Finding the biaxial strain in the (100) plane that gives GeO2 (rutile) a chosen volume per atom

Here the task is to find the biaxial strain in the (100) plane that brings the volume per atom of GeO2 (rutile) to 9.99 Å³, with a tolerance of 0.01 Å³. The runs are done with PET-OMat-S in UPET 0.3.1. The runs I have available cover 0, +0.8, +1.6 and +2.4 % and nothing in between.

Starting at 0 %, I find 9.76 Å³. I have a value that is too low. Because stretching a crystal usually gives it more volume, the next setting to try is +0.8 %, and it yields 9.83 Å³. If the value changed linearly, the target would be reached at about +2.63 %. The closest available setting is +2.4 %. It gives 9.99 Å³. That meets the target 9.99 Å³ within the tolerance, and I stop.